This search asks which isotropic strain gives BN (P6_3/mmc) a minimum direct gap of 4.65 eV, to within 0.01 eV. Each step is a PBE+D3(BJ) calculation in the unnamed plane-wave code. Only the settings -3, -2.4, -1.8, -1.2, -0.6 and 0 % are available for calculation.

Starting at -1.2 %, we get 4.73 eV. That is too high, and one run does not show which way to go, so we try -0.6 %. It gives 4.68 eV. Drawing a straight line through the two latest points puts the target near -0.24 %. At 0 %, the nearest setting we can use, the value is 4.64 eV. This one is within the tolerance, and the search finishes.